**Selecting from crystals of two elements by bulk modulus**

Sought is the one among 9 crystals of two elements whose bulk modulus equals 221 GPa within 8 GPa. Each candidate is calculated in turn with PET-MAD-S 1.6+D3(BJ) using UPET 0.3.1.

For each candidate, earlier calculations provide the mean nearest-neighbour distance:

```
candidate    structure  mean nearest-neighbour distance (Å)
CdSe       zinc blende                                2.641
Ga2Se5            C2/m                                2.417
ZrS3            P2_1/m                                2.335
Zr3N4            Fd-3m                                2.121
MoS2               R3m                                2.404
CdTe       zinc blende                                2.820
Bi2Te3            R-3m                                3.095
SnO2              Pa-3                                2.077
SnS2         CdI2 type                                2.570
```

In earlier results for crystals of two elements, those with a larger mean nearest-neighbour distance were mostly the ones with a lower bulk modulus. This is used to pick the next candidate.

First comes ZrS3, whose bulk modulus comes out as 38 GPa. This is too low, so a crystal with a smaller mean nearest-neighbour distance comes next: SnO2, whose mean nearest-neighbour distance is 2.077 Å. It gives 230 GPa. Next is Zr3N4, with a mean nearest-neighbour distance of 2.121 Å, closest among the remaining candidates to the estimate of 2.089 Å from a straight line through the last two results. It gives 221 GPa. Since the result falls within the tolerance of the target, this crystal is the answer and the search ends.